### Screening crystals that contain indium for a chosen Young's modulus

To find the crystal among 8 crystals that contain indium whose Young's modulus is 77.8 GPa, within 3.0 GPa, the candidates were calculated one by one with CP2K at the LDA level. For each of the candidates, the mean nearest-neighbour distance had already been calculated previously, and the values are listed below.

| candidate | mean nearest-neighbour distance (Å) |
|---|---|
| AlInAs2 (P-4m2) | 2.4911 |
| ZnIn4CdO8 (F-43m) | 2.1124 |
| Ga3InSb3As (Cm) | 2.5607 |
| GaIn3BiAs3 (Amm2) | 2.6068 |
| YInAg2Se4 (I-4) | 2.5987 |
| In3BAs2P2 (Pmm2) | 2.2974 |
| Cr3InN (Pm-3m) | 2.0795 |
| GaInP2 (P-4m2) | 2.4013 |

Among crystals that contain indium, previous results suggest that when the mean nearest-neighbour distance is larger, the Young's modulus is mostly lower, so this relation was used to select candidates.

Starting with YInAg2Se4, the Young's modulus comes out as 21.2 GPa. As this is too low, a crystal with a smaller mean nearest-neighbour distance was needed, so GaInP2 (mean nearest-neighbour distance of 2.4013 Å) came next and gave 108.6 GPa. Drawing a straight line through the last two results, the target would be reached at a mean nearest-neighbour distance of about 2.4709 Å, so the nearest remaining candidate, AlInAs2 (2.4911 Å), was calculated next and gives 88.1 GPa. A linear estimate from the last two results places the target near a mean nearest-neighbour distance of 2.5362 Å. Among the candidates left, Ga3InSb3As is closest at 2.5607 Å, and its result is 79.8 GPa. This meets the target of 77.8 GPa within the tolerance, so the search ends with this crystal after four runs.